At which biaxial strain in the (0001) plane does the in-plane stress of YScInN3 (P3m1) come to 5.57 GPa, within 1.00 GPa? We answer this with PBE calculations in the unnamed code. At present, runs can be done only at -3, -1.5, +1.5 and +3 %.

Starting at −1.5 % gives −6.15 GPa. It is known that more stretching needs more tensile stress. With the value too low, the next setting is +3 %, and it gives 10.31 GPa. A linear estimate from the last two runs puts the target near +1.7 %. We run at +1.5 %, the closest available setting, and get 5.47 GPa. The result meets the target of 5.57 GPa within tolerance, and the search is complete.